### Selecting from films that contain tin by surface energy

Among 11 films that contain tin, one with a surface energy within 0.02 J/m² of 0.88 J/m² is sought. Calculations with PBE in the unnamed code are run for one candidate at a time.

The table below lists the mean nearest-neighbour distance of each candidate, taken from earlier calculations.

| candidate | crystal structure | film | mean nearest-neighbour distance (Å) |
|---|---|---|---|
| Si3Ge4Sn2C(010) | Cm | 5.8 Å | 2.278 |
| Au9HgSn2(100) | C2 | 8.8 Å | 2.803 |
| GeSnO4(010) | Cmmm | 6.6 Å | 1.944 |
| CoAgSn2(010) | Pmn2_1 | 13.8 Å | 2.658 |
| Sr2ZrSnO6(100) | P4/mbm | 5.8 Å | 2.101 |
| Cd2Ni3Sn2(110) | C2/m | 8.0 Å | 2.528 |
| HfSnO4(101) | I4_1/amd | 9.7 Å | 1.974 |
| ZnSnN2(100) | Pca2_1 | 5.9 Å | 1.970 |
| SiSnC2(10-10) | P6_3mc | 14.5 Å | 1.944 |
| Mg2Zn3SnSe3S3(10-10) | P31m | 6.0 Å | 2.407 |
| Si3Ge2Sn2C3(11-20) | R3m | 7.3 Å | 2.046 |

For films that contain tin, earlier results suggest that the surface energy is mostly lower where the mean nearest-neighbour distance is larger. Candidates are chosen with this in mind. The first candidate is Si3Ge4Sn2C(010), and its surface energy comes out as 0.66 J/m². The result falls short of the target. Moving to a smaller mean nearest-neighbour distance, the next candidate is Sr2ZrSnO6(100) (2.101 Å), which gives 0.88 J/m². The search ends here, since this crystal meets the target of 0.88 J/m².